The strain along [001] under uniaxial stress is sought at which Co3NiSi8 (C2/m) has a volume per atom of 12.445 Å³ (tolerance 0.008 Å³). Runs are done with PBEsol in the unnamed plane-wave code. Only -3.6, -2.4, -1.2 and 0 % are available as settings for the runs.

Starting at −1.2 %, the result is 12.503 Å³.

Status: the value is too high. It is known that stretching a crystal usually gives it more volume. Setting −2.4 % lies on the side this indicates, and its result is 12.448 Å³.

This meets the target: at −2.4 % the value is 12.448 Å³, after two runs.